**WMo3Te8 (Pmm2): the strain along [001] under uniaxial stress needed for a wanted uniaxial stress**

At which strain along [001] under uniaxial stress does the uniaxial stress of WMo3Te8 (Pmm2) reach 2.355 GPa, within 0.200 GPa? I answer this with rev-vdW-DF2 calculations in VASP 6.6.1. Runs are available at -2, -1, +1 and +2 % and at no other settings.

Starting at +1 %, I get 1.127 GPa. Result so far: too low. It is known that more stretching needs more tensile stress, which points to +2 %. That run gives 2.240 GPa. The value is close enough to 2.355 GPa, so I end the search after two runs.